The biaxial strain in the (001) plane at which the Fermi velocity of Fe (bcc) equals 3.948 ×10⁵ m/s within 0.009 ×10⁵ m/s is sought. Calculations are carried out with PBE in VASP 6.6.1. Runs are restricted to the settings -2, -1, 0, +1 and +2 %.

The first run is made at +1 % and gives 3.891 ×10⁵ m/s. With the value too low and the direction unknown, the next run is placed at 0 %, where 3.954 ×10⁵ m/s is found. This result is accepted as within the tolerance, and the search is concluded. If the results are interpolated, a value of exactly 3.948 ×10⁵ m/s corresponds to a setting of about +0.10 %.